Control of volume per atom in CeIr3 (R-3m) by strain along [11-20] under uniaxial stress

This memo describes a search for the strain along [11-20] under uniaxial stress at which CeIr3 (R-3m) has a volume per atom of 18.15 Å³, with a tolerance of 0.01 Å³. The calculations use PET-OMat-S in UPET 0.3.1. Only the following settings can be evaluated: -1.6, -0.8, 0, +0.8 and +1.6 %.

A first calculation at -1.6 % yields 17.98 Å³. With the result too low, the next setting is chosen on the side indicated by physics: stretching a crystal usually gives it more volume. The run at 0 % returns 18.07 Å³. The linear estimate based on the last two runs is approximately +1.42 %. The closest setting that can be used is +1.6 %, and it yields 18.15 Å³. The result is close enough to the target, and the search stops after three runs.

The runs described above are listed below in the order in which they were made.

<table>
<tr><th>strain (%)</th><th>volume per atom (Å³)</th></tr>
<tr><td>-1.6</td><td>17.98</td></tr>
<tr><td>0</td><td>18.07</td></tr>
<tr><td>1.6</td><td>18.15</td></tr>
</table>